Calculations with r2SCAN, carried out in the unnamed code, are used to find the biaxial strain in the (0001) plane that brings the minimum direct gap of MgZnO2 (R3m) to 2.24 eV, within 0.01 eV. Calculations are available only at the following settings: -1.2, 0, +1.2 and +2.4 %.

At 0 %, the starting point, the result is 2.22 eV. The result falls short of the target. To find the direction, a second run follows at +1.2 % and yields 2.19 eV. The last two runs, joined by a straight line, point to roughly -0.8 %. -1.2 % is the closest setting available and yields 2.24 eV. Here the result is close enough to 2.24 eV to fall within the tolerance, which ends the search.

In the table that follows, each run is given in the order it was carried out.

| strain (%) | minimum direct gap (eV) |
|---|---|
| 0 | 2.22 |
| 1.2 | 2.19 |
| -1.2 | 2.24 |